For Mg2AgPd (P4/mmm), the goal is a mean nearest-neighbour distance of 2.770 Å within 0.001 Å, and the biaxial strain in the (110) plane that gives it is sought through PBE calculations in VASP. Runs are possible at 0, +1.2, +2.4 and +3.6 % only, so the answer has to be one of these settings.

The first run, at 0 %, gives 2.796 Å. Starting at the edge of the range produced a result that was too high. The search therefore continues on the one remaining side with +2.4 %, for which the calculation gives 2.777 Å. From a linear estimate through the last two runs, the target lies near +3.3 %, so the next run is at +3.6 %, the closest setting available. It gives 2.770 Å. This is within the tolerance, and the search ends after three runs.